We look for the biaxial strain in the (0001) plane at which GaS (P-6m2) has a band gap of 1.494 eV. A deviation of up to 0.030 eV is accepted. The calculations use LDA in GPAW 26.7.0. The only settings that can be computed are -1.5, 0, +1.5 and +3 %.

We begin with a run at 0 %. This gives 1.321 eV. The first value lies below the target. One run cannot tell which way to move. A second run at +3 % gives 0.785 eV. A straight line through the last two runs reaches the target at about -1.0 %. The nearest available setting is -1.5 %. It gives 1.474 eV. This is within the tolerance of the target. The search stops here.

The following table collects every run described so far. The rows follow the order of the calculations.

| strain (%) | band gap (eV) |
|---|---|
| 0 | 1.321 |
| 3 | 0.785 |
| -1.5 | 1.474 |